Which of 16 films that contain iron has a net spin moment per atom of 1.861 μB, within 0.080 μB? The net spin moment per atom is calculated with r2SCAN in VASP 6.6.1, one candidate at a time. The geometries used here were relaxed in advance with PBEsol.

The following table shows the density of states near the Fermi level of each candidate. These values come from earlier calculations.

| candidate | crystal structure | film | DOS within 0.2 eV of the Fermi level (states/eV per atom) |
|---|---|---|---|
| Fe5Ni2(100) | C2/m | 4.1 Å | 0.880 |
| FeSn2(101) | I4/mcm | 10.2 Å | 0.519 |
| AlFe2B2(100) | Cmmm | 4.3 Å | 0.493 |
| MnFe(110) | CsCl type | 3.9 Å | 0.878 |
| FePd3(111) | Cu3Au type | 4.4 Å | 0.906 |
| FeCoNi2(110) | Pmmm | 8.0 Å | 0.706 |
| FeNi2Pd2Pt(100) | C2 | 8.7 Å | 0.832 |
| GaFe3(110) | Fm-3m | 8.0 Å | 0.715 |
| MnFe2Ni3(110) | Pmmm | 6.1 Å | 0.782 |
| FeB4(001) | Pnnm | 7.5 Å | 0.204 |
| Fe2O3(10-11) | R-3c | 5.8 Å | 0.362 |
| Fe2Ni(110) | Cmme | 4.6 Å | 0.828 |
| FeNiPt(11-20) | P3m1 | 5.3 Å | 0.782 |
| MnFe6(100) | C2/m | 13.1 Å | 0.772 |
| FeGe(10-10) | P6/mmm | 15.6 Å | 0.539 |
| Fe2BiAs3(100) | – | 10 Å, Bi at the surface | 0.570 |

In earlier results for films that contain iron, those with a higher density of states near the Fermi level mostly had a larger net spin moment per atom. This rule shapes which candidate comes next.

1. We start with FeSn2(101). The calculation gives 0.727 μB.
2. This is below the target. A candidate with a higher density of states near the Fermi level should help, and MnFe2Ni3(110) has one, at 0.782 states/eV per atom. Its result is 1.901 μB.

That result is close enough to the target of 1.861 μB. The search ends with this crystal.